Finding the biaxial strain in the (001) plane that gives MoSiGe (I4mm) a set density

Which biaxial strain in the (001) plane gives MoSiGe (I4mm) a density of 7.52 g/cm³, within 0.02 g/cm³? Runs with PBE in VASP settle it. You can run the calculation at 0, +1, +2 and +3 %, but at no other setting.

Starting point: +1 %, giving 7.40 g/cm³.

The current result is too low. Because stretching a crystal usually lowers its density, the step goes to 0 %. It gives 7.52 g/cm³. The result is close enough to 7.52 g/cm³, and the search ends here.